Finding the share of O replaced by P that gives SnO2 (rutile) a chosen lattice parameter a

At which share of O replaced by P does the lattice parameter a of SnO2 (rutile) come to 4.7428 Å, within 0.0200 Å? The following runs with HSE06 in the unnamed plane-wave code settle this. The available settings are 0, 3.12, 6.25 and 12.5 %. Calculations at any other setting cannot be requested.

The first run, at 12.5 %, gives 5.0630 Å. With the first result too high and the first setting already at the edge of the range, there is only one direction left to search. Running 6.25 % next gives 4.8636 Å. The linear estimate from the last two runs is about 2.5 %, so the next run is at 3.12 %, the nearest available setting. It gives 4.8109 Å. We moved in the right direction but are not there yet. Going further, to 0 %, gives 4.7554 Å. This meets the target within the tolerance, and the search is complete after four runs.